# Finding the thickness of a film with (11-20) faces that gives InTlS2 (P6_3/mmc) the wanted electron affinity

We want the thickness of a film with (11-20) faces at which InTlS2 (P6_3/mmc) has an electron affinity of 3.991 eV, within 0.007 eV. The calculations for this are done with PBEsol in GPAW. One practical point before we go on: calculations can be done only at 3.8, 5.7, 7.7 and 9.6 Å.

The first run, at 3.8 Å, gives 3.730 eV.

Here is what we know so far: the first run used the end of the range, and its value is too low. The remaining settings all lie on one side of it. Trying 7.7 Å next, we get 3.992 eV.

This falls within the tolerance, so the search is finished.